I looked for the biaxial strain in the (0001) plane at which GaP (R-3m) has a minimum direct gap of 1.229 eV, allowing 0.020 eV either way, and used WC in FLEUR for every run. The geometries were relaxed with PBEsol in a separate step before I ran these calculations. The available settings are -1.5, -0.75, 0, +0.75 and +1.5 %. No runs are possible between or beyond these values.

I started at +0.75 %, which gave 1.045 eV. The value is too low, and one run alone does not show the direction. A second run at −0.75 % gave 1.230 eV. Since this lies within the tolerance, no further runs were needed. The search took two runs in total. Between the runs, an interpolation puts the exact value of 1.229 eV at about −0.742 %.